### Finding the share of Br replaced by Cl that gives LaBr3 (P6_3/m) a chosen mean nearest-neighbour distance

This record follows a search for the share of Br replaced by Cl that brings the mean nearest-neighbour distance of LaBr3 (P6_3/m) to 2.991 Å, within 0.010 Å. All runs used PBEsol in VASP 6.6.1. Calculations are available only at the following settings: 0, 16.7, 66.7, 83.3 and 100 %.

At 83.3 %, the first run gives 2.926 Å.

Too low. Since one point says nothing about the direction, we make a second run at 66.7 %, which gives 2.950 Å.

A straight line through the two latest points meets the target at roughly 38 %, so the next run is at the nearest available setting, 16.7 %. It yields 3.021 Å.

The search ends without a match. Between 16.7 % and 66.7 % the result crosses 2.991 Å, yet both miss the tolerance. 16.7 % comes closest, giving 3.021 Å. By linear interpolation, the target would be reached near 38 %.